### Finding a crystal with a chosen minimum direct gap among crystals of space group Imma

Among 8 crystals of space group Imma, one with a minimum direct gap of 4.904 eV is wanted. Results within 0.100 eV count as a match. The minimum direct gap comes from r2SCAN+rVV10 calculations in VASP, done for one candidate after another. The structures used here come from an earlier relaxation with PBEsol. For all candidates, the mean atomic mass is already available. The following table lists it.

```json
[
  {"candidate": "BaHfGe2O7", "mean atomic mass (u)": 52.1},
  {"candidate": "BaGe2SnO7", "mean atomic mass (u)": 46.7},
  {"candidate": "Pb4Se3S", "mean atomic mass (u)": 137.2},
  {"candidate": "LaAlO3", "mean atomic mass (u)": 42.8},
  {"candidate": "Ge2SiN4", "mean atomic mass (u)": 32.8},
  {"candidate": "Mg2ZrO4", "mean atomic mass (u)": 29.1},
  {"candidate": "Mg2HfO4", "mean atomic mass (u)": 41.6},
  {"candidate": "Hf2SiN4", "mean atomic mass (u)": 63.0}
]
```

Earlier results for crystals of space group Imma show a trend. Those with a higher mean atomic mass mostly have a smaller minimum direct gap. We use this to guide the choice.

1. The search begins with Pb4Se3S. Its minimum direct gap is 0.440 eV.
2. The result falls short of the target. The next crystal needs a lower mean atomic mass. Mg2HfO4 fits this with 41.6 u. Its result is 4.848 eV.

The target of 4.904 eV is met within the tolerance. The search over crystals took two runs.